For TiCoSb (half-Heusler), we look for the biaxial strain in the (001) plane that gives a volume per atom of 16.92 Å³ within 0.03 Å³. Each run is a calculation with r2SCAN in VASP. The setup permits calculations at 0, +0.8, +1.6 and +2.4 %, and no other values can be chosen.

The run at 0 % serves as a starting point and gives 16.73 Å³. The value obtained so far is too low. Since stretching a crystal usually gives it more volume, the next run uses +1.6 %, which gives 17.11 Å³. From the last two runs, a linear estimate gives about +0.80 %. The next run is made at +0.8 %, the setting closest to it, with the result 16.92 Å³. The target of 16.92 Å³ is reached at +0.8 %, with 16.92 Å³, after three runs in total.